We're looking through 13 crystals of space group Cm for a minimum optical phonon frequency of 57.2 cm⁻¹, with a tolerance of 1.0 cm⁻¹. The minimum optical phonon frequency of each candidate is calculated with Stillinger-Weber in LAMMPS as we go. For every candidate, we already know the mean atomic mass, listed here:

| candidate | mean atomic mass (u) |
|---|---|
| Zn4Cd4Te7S | 102 |
| Zn2CdHgS4 | 72 |
| Zn5Te4Se | 92 |
| ZnCdHg4S6 | 98 |
| Zn5Cd5Se8S2 | 79 |
| Cd7HgS8 | 78 |
| Cd7HgSe8 | 101 |
| ZnCd6Te6S | 110 |
| Cd4HgS5 | 81 |
| Zn6TeSe3S2 | 68 |
| Hg6Te3SeS2 | 144 |
| Cd7HgTe8 | 126 |
| Cd5HgTe3Se3 | 115 |

Going by earlier results for crystals of space group Cm, those whose mean atomic mass is higher mostly have a minimum optical phonon frequency that is lower. That steers the next pick.

1. We start with Hg6Te3SeS2, whose minimum optical phonon frequency comes out as 39.0 cm⁻¹.
2. Below the target. Next is Cd5HgTe3Se3, whose mean atomic mass is lower at 115 u, giving 57.3 cm⁻¹.

So the search is over, since this crystal is the one being looked for.